## The biaxial strain in the (0001) plane at which AlIn3O6 (R3) reaches a target volume per atom

This section describes how I searched for the biaxial strain in the (0001) plane at which the volume per atom of AlIn3O6 (R3) equals 11.91 Å³ within 0.02 Å³, with calculations at the PBE level in GPAW 26.7.0. Only -1.6, -0.8, 0, +0.8 and +1.6 % can be used as settings.

Starting at +1.6 %, I obtain 12.14 Å³.

At this point the result was too high. It is known that stretching a crystal usually gives it more volume, so the next run used 0 % and gave 11.92 Å³. This falls within the tolerance, which ends the search after two runs.